This search determined the pressure at which the band gap of AgInTe2 (I-42d) equalled 1.429 eV within 0.009 eV, using HSE12 in VASP. The geometries used here came from an earlier relaxation with HSE06. At no setting other than 0, 1, 2, 3 and 4 GPa was a run possible.

At 0 GPa, the starting point, the result was 1.252 eV. At the outermost setting, the first run had returned a value below the target. The search continued on the one remaining side with 1 GPa, which gave 1.308 eV. A linear estimate from the last two runs gave about 3.2 GPa, and the calculation was therefore made at 3 GPa, the nearest setting, yielding 1.409 eV. The change was in the right direction but too small. A run further along, at 4 GPa, gave 1.455 eV. No setting met the tolerance. The target of 1.429 eV fell between the results for the neighbouring settings 3 GPa and 4 GPa, yet both missed it. 3 GPa came closest, at 1.409 eV. Linear interpolation between the two placed the target at about 3.4 GPa.